## Screening crystals that contain iron for a target density of states near the Fermi level

The task is to find, among 14 crystals that contain iron, a crystal with a density of states near the Fermi level of 0.57 states/eV per atom, within 0.03 states/eV per atom. Candidates are calculated one at a time with PBE in CP2K. The geometries used here had been relaxed with PBEsol.

Known values of mean atomic mass for all candidates are given below.

| candidate | structure | mean atomic mass (u) |
|---|---|---|
| InFe2Co4Si | R-3m | 61.29 |
| Fe2Co2NiPt | Amm2 | 80.55 |
| FeNiB2 | P2_1/m | 34.04 |
| CaMnFeP2 | I-4m2 | 42.56 |
| Fe3RuSn4 | R3 | 92.93 |
| MgFeO2 | R-3m | 28.04 |
| V6FePt | Pm-3 | 69.57 |
| Fe3Ni | Cu3Au type | 56.56 |
| Fe2Ni | antifluorite | 56.79 |
| Mn5FeSn2 | Amm2 | 70.99 |
| FeNi7 | C2/m | 58.34 |
| FeCoB2 | Pmn2_1 | 34.10 |
| FeCo | CsCl type | 57.39 |
| FeBO3 | R-3c | 22.93 |

The choice of candidates follows a trend seen in earlier results for crystals that contain iron, where a higher mean atomic mass mostly goes with a higher density of states near the Fermi level.

1. The search starts with CaMnFeP2, which gives 0.71 states/eV per atom.
2. The result is too high. The next candidate, FeNiB2, has a lower mean atomic mass (34.04 u) and gives 0.42 states/eV per atom.
3. A linear estimate based on the last two results points to a mean atomic mass of about 38.45 u, and FeCoB2, the nearest remaining candidate at 34.10 u, yields 0.56 states/eV per atom.

This matches the target within the tolerance, so this crystal is the one sought.